The lattice parameter a of YIr (CsCl type) as a function of share of Ir replaced by Ag: work so far

At which share of Ir replaced by Ag does YIr (CsCl type) reach a lattice parameter a of 3.44 Å, within 0.01 Å? We settle this with PBEsol calculations done in Quantum ESPRESSO 7.5. The calculations can be done at 0, 33.3, 66.7 and 100 % and at no other settings.

At 100 %, the starting point, the result is 3.58 Å. The first run already used the setting at the end of the range, and its value came out too high. Only settings on one side remain, so the next run used 66.7 %, which gave 3.50 Å. From a linear estimate through the last two points, the target lies near 42 %. We ran the closest available setting, 33.3 %, and obtained 3.44 Å. That meets the target of 3.44 Å within the tolerance, which ends the search after three runs.

The table below lists all runs described above, in the order in which they were made.

| share replaced (%) | a (Å) |
|---|---|
| 100 | 3.58 |
| 66.7 | 3.50 |
| 33.3 | 3.44 |